Adjustment of pressure to obtain a given maximum zone-centre phonon frequency without LO shift in Ti (P6/mmm)

The aim is to find the pressure for which Ti (P6/mmm) has a maximum zone-centre phonon frequency without LO shift of 233.5 cm⁻¹, to within 0.9 cm⁻¹. Calculations with LDA, carried out in GPAW 26.7.0, serve this purpose. Only the settings 0, 3, 6 and 12 GPa are accessible to calculation.

At 0 GPa, the first run produces a value of 224.6 cm⁻¹.

A result below the target at the outermost setting leaves only one direction open for the search. The calculation proceeds to 6 GPa, which gives 234.1 cm⁻¹.

With this result the target of 233.5 cm⁻¹ is met within the tolerance, and the search is complete.

Interpolation between the runs places the exact value of 233.5 cm⁻¹ at about 5.62 GPa.